### Finding the share of Ba replaced by Sr that gives Ba2ZrSnO6 (P4/mmm) its target band gap

This memo tracks a search: for Ba2ZrSnO6 (P4/mmm), what share of Ba replaced by Sr brings the band gap to 2.693 eV within 0.020 eV? Each run uses PBE in VASP 6.6.1. The crystal structures had been relaxed beforehand with PBEsol. The settings available for runs are 0, 25, 50, 75 and 100 %, and only those.

We start at 100 % and get 2.771 eV. Run one was already at the end of the range, and the value was too high. That leaves one direction to go, so the next run used 75 %. Result: 2.689 eV. That result is within the tolerance, which wraps up the search after two runs.